At which pressure does the Poisson's ratio of GaCuO2 (R-3m) reach 0.3814, within 0.0030? Calculations with PBEsol in VASP answer this. Only the settings 0, 5, 10, 15 and 20 GPa are available for a run, and the search stays within them.

We start at 0 GPa and obtain 0.3354. The search starts at the end of the available range, but the value there is too low. As a result, every remaining candidate lies on one side, and 10 GPa comes next. It yields 0.3673. From a straight line through the last two points, the target lies at about 14.4 GPa. The nearest setting, 15 GPa, gives 0.3814. With this value inside the tolerance, no further run is needed.

We now gather the runs described so far into one table, keeping the order in which they are carried out.

```
pressure (GPa)	Poisson's ratio
0	0.3354
10	0.3673
15	0.3814
```